Finding the share of Ru replaced by Re that gives RuSi (P2_13) a chosen lattice parameter a

At what share of Ru replaced by Re does the lattice parameter a of RuSi (P2_13) reach 4.7367 Å, to within 0.0010 Å? We answer this with calculations using PBE in Quantum ESPRESSO. We can carry out runs at 0, 6.25, 12.5 and 25 % and at no other settings.

At 12.5 %, the starting point, the result is 4.7442 Å. Too high, then. One point says nothing about direction, so we add a run at 0 % and obtain 4.7334 Å.

A linear estimate from the last two runs puts the target near 3.8 %. The nearest setting we can use is 6.25 %, and it gives 4.7390 Å. The target of 4.7367 Å lies between the results for 0 % and 6.25 %, two neighbouring settings, but neither result is within the tolerance. The closer of the two is 6.25 %, with 4.7390 Å. A straight line between the two results reaches the target at about 3.7 %.